Finding the share of Ti replaced by V that gives TiC (rock salt) the wanted density

At which share of Ti replaced by V does the density of TiC (rock salt) reach 4.859 g/cm³, within 0.050 g/cm³? We answer this with calculations using PET-MAD-S 1.6 in UPET. One practical point before we go on: calculations can be done only at 0, 33.3, 66.7 and 100 %.

We start at 100 % and get 5.874 g/cm³.

Here is what we know so far: the first run used the end of the range, and its value is too high. The remaining settings all lie on one side of it. Trying 33.3 % next, we get 5.149 g/cm³.

A straight line through the last two runs reaches the target at about 7 %. The nearest setting available is 0 %, and it gives 4.850 g/cm³.

Good, that lies within the tolerance of the target value. The search ends here.

The table below lists every run described above, in the order in which it was made.

\begin{tabular}{lr}
\hline
share replaced (\%) & density (g/cm³) \\
\hline
100 & 5.874 \\
33.3 & 5.149 \\
0 & 4.850 \\
\hline
\end{tabular}